The goal is a band gap of 2.641 eV, within 0.200 eV, among 11 crystals of 5 elements. Each candidate is calculated in turn, using r2SCAN in the unnamed code. For each candidate, the mean nearest-neighbour distance from earlier calculations is as follows.

```
candidate,mean nearest-neighbour distance (Å)
BaSrHfSnO6 (F-43m),2.2273
Si3Ge4SnPbC (Cm),2.2868
AlInCu2SeS3 (P1),2.3220
Al3In3Sb2AsP3 (Amm2),2.5087
Al4GaIn5Sb8As2 (C2),2.6667
Sr2CaGa3Si3H3 (R3),2.0874
BaGaBO3F2 (P-62c),1.7650
HfSiGeSnO8 (Imm2),1.8604
MgCu2SiSe2S2 (Fmm2),2.2628
NaLiH4Cl2O2 (Cmcm),1.4639
AlAgSiTeSe3 (P1),2.3988
```

The choice is guided by earlier results for crystals of 5 elements: where the mean nearest-neighbour distance is larger, the band gap is mostly smaller.

1. First up is Al3In3Sb2AsP3: 0.207 eV.
2. Below target, so we choose a smaller mean nearest-neighbour distance. Sr2CaGa3Si3H3 (2.0874 Å) gives 0.642 eV.
3. The value lies below the target. Next is HfSiGeSnO8, whose mean nearest-neighbour distance of 1.8604 Å is smaller, and it gives 2.763 eV.

With this result, the crystal that was looked for is found after three runs.